# Tuning the mean nearest-neighbour distance of SrLi2SnS4 (I-42m) by pressure

The question is which pressure brings the mean nearest-neighbour distance of SrLi2SnS4 (I-42m) to 2.510 Å, within 0.002 Å. It is answered with optB88-vdW in CP2K. Values are available at 0, 1, 2 and 3 GPa. Other settings have no entries.

First run: at 0 GPa, 2.520 Å. So far the result is too high. We know that pressure usually brings the atoms closer together. This points to 2 GPa, which gives 2.498 Å. By a straight line through the last two points, the target lies at about 0.9 GPa. Nearest setting: 1 GPa. Result: 2.509 Å. This is close enough to 2.510 Å. The search is complete.